**Finding the strain along [0001] under uniaxial stress that gives WS2 (R3m) a target band gap**

Target: a band gap of 0.832 eV for WS2 (R3m), within 0.004 eV. The setting varied is strain along [0001] under uniaxial stress, and each run is carried out with LDA in FLEUR MaX-R8.1. The geometries used here were obtained from an earlier relaxation with PBE+D3(BJ). No intermediate settings are available, as runs are limited to -1.5, -1, -0.5 and 0 %.

A first calculation at -0.5 % returns 0.797 eV. Since the value is too low and one run gives no sense of direction, -1 % is tried next. The result is 0.773 eV. A linear estimate from the last two results puts the target at roughly +0.23 %, so the next run is at 0 %. It gives 0.830 eV. This meets the target of 0.832 eV within the tolerance, which concludes the search.